Target Young's modulus among crystals of space group P6/mmm that contain boron

This search goes through 9 crystals of space group P6/mmm that contain boron to find a Young's modulus of 258.6 GPa within 8.0 GPa. The calculations use PET-OMAD-S in UPET, one candidate at a time. For each candidate, the mean nearest-neighbour distance has been calculated before. These values are summarised in the table that follows.

| candidate | mean nearest-neighbour distance (Å) |
|---|---|
| HfNb3B8 | 2.0030 |
| YRu3B2 | 2.3088 |
| HfAl3B8 | 1.9521 |
| MgTi3B8 | 1.9497 |
| NbB2 | 2.0017 |
| LuB2 | 2.0957 |
| Hf3NbB8 | 2.0202 |
| HfNbB4 | 2.0157 |
| YCo3B2 | 2.1944 |

We rely on a trend found in earlier results for crystals of space group P6/mmm that contain boron. A larger mean nearest-neighbour distance there mostly comes with a lower Young's modulus. This trend informs which candidate to try. Candidate 1 is LuB2. Its Young's modulus is 323.6 GPa. The value lies above the target. The next choice is YCo3B2, with a larger mean nearest-neighbour distance of 2.1944 Å. It gives 279.7 GPa. The result is above the target. A larger mean nearest-neighbour distance is chosen next: YRu3B2, with 2.3088 Å, which gives 255.4 GPa. This value is within the tolerance. The search ends with this crystal, after three runs.